Matching the lattice parameter c of AlInAs2 (R3m) to a target through the share of As replaced by Sn

We searched for the share of As replaced by Sn that brings the lattice parameter c of AlInAs2 (R3m) to 21.827 Å within 0.060 Å, using PBE in VASP 6.6.1. No setting other than 0, 7.14, 12.5 and 25 % can be run.

At 0 %, the starting value is 20.658 Å.
With the first run at an extreme setting and its value too low, the search can only continue to one side. 7.14 % gives 20.972 Å.
A linear estimate from the last two runs puts the target at about 26.6 %, so we run the closest setting, 25 %, and get 21.862 Å.
With 21.862 Å at 25 %, the target of 21.827 Å is met after three runs.